**A search among crystals of four elements for a given formation energy**

Among 13 crystals of four elements, one with a formation energy of -3.2765 eV/atom, within 0.1000 eV/atom, is sought. Calculations with PBEsol in the unnamed code are run one candidate at a time. We start from known values of the mean nearest-neighbour distance. Earlier calculations give them for all candidates, as listed below.

| candidate | mean nearest-neighbour distance (Å) |
|---|---|
| La2BeAs2Te (P-6m2) | 2.57 |
| ZrTiNb2N4 (P4mm) | 2.15 |
| Cd2Ge2Sb3P (C2) | 2.51 |
| NiAg2Au4Pt (P4/mmm) | 2.74 |
| Al2InBiAs2 (P3m1) | 2.56 |
| GeSnSb2Te5 (Cm) | 2.90 |
| NaTaSO2 (P4/mmm) | 2.22 |
| Sr3BPO3 (P6_3/mmc) | 2.04 |
| GdY3Ti4O12 (Pm) | 2.06 |
| TiMoSiC (P6_3mc) | 2.23 |
| SrCaRu2O6 (I-42m) | 2.06 |
| Al4HgAs4Se (R3m) | 2.46 |
| Ca3Ag3AsP2 (P-62m) | 2.74 |

For crystals of four elements, earlier results link the mean nearest-neighbour distance and the formation energy. A larger mean nearest-neighbour distance mostly means a higher formation energy. The choice of candidates follows this rule.

First, GeSnSb2Te5 is calculated. The result is -0.1037 eV/atom. Too high. A crystal with a smaller mean nearest-neighbour distance is next. GdY3Ti4O12 has 2.06 Å and gives -3.3083 eV/atom. This crystal meets the target. The search took two runs.